Using PBEsol in GPAW 26.7.0, we calculate the ionisation energy of 10 films that contain gallium one after the other until one of them comes within 0.04 eV of 4.50 eV.

Earlier calculations provide the mean nearest-neighbour distance of every candidate, as summarized in the following table.

\begin{tabular}{lrrr}
\hline
candidate & crystal structure & film & mean nearest-neighbour distance (Å) \\
\hline
AlGa2As2P(11-20) & P3m1 & 10.0 Å & 2.4001 \\
GaAuTeSe(11-20) & R3m & 8.6 Å & 2.4846 \\
GaCuTeSe(010) & Cc & 8.2 Å & 2.4137 \\
AlGaInAs3(010) & Imm2 & 4.1 Å & 2.4448 \\
GaInSeS(100) & Pmn2\_1 & 7.7 Å & 2.4101 \\
GaSb(110) & zinc blende & 10.8 Å & 2.6347 \\
LiGaS2(010) & Pna2\_1 & 3.9 Å & 2.2363 \\
Ga5Sb3As2(11-20) & R3m & 6.3 Å & 2.5508 \\
Ga4InSb2As3(010) & Cm & 6.3 Å & 2.5147 \\
AlGa4As5(010) & Cm & 4.0 Å & 2.4081 \\
\hline
\end{tabular}

In films that contain gallium, as earlier results show, the ionisation energy mostly decreases as the mean nearest-neighbour distance becomes larger. This served as our guide in the search.

1. The first candidate is GaAuTeSe(11-20), and its ionisation energy comes out as 5.16 eV.
2. To bring the value down, we take GaSb(110), which has a larger mean nearest-neighbour distance (2.6347 Å). This gives 4.53 eV.

This is the crystal we were looking for, so the search ends here.